# Choosing the thickness of a film with (110) faces at which MgHgTe2 (I-42d) attains a required mean nearest-neighbour distance

For MgHgTe2 (I-42d), which thickness of a film with (110) faces gives a mean nearest-neighbour distance of 2.7625 Å, within 0.0009 Å? We answer this with calculations in VASP 6.6.1, using N12. Only the settings 6.8, 9.1, 11.4 and 13.7 Å are available for calculation.

A first calculation at 9.1 Å yields 2.7500 Å. Too low, then. Since one run alone does not indicate the direction, we make a second at 11.4 Å and obtain 2.7576 Å.

The direction was right, but the step fell short, so we continue to 13.7 Å. The result is 2.7622 Å. This is within the tolerance of the target, and the search is complete.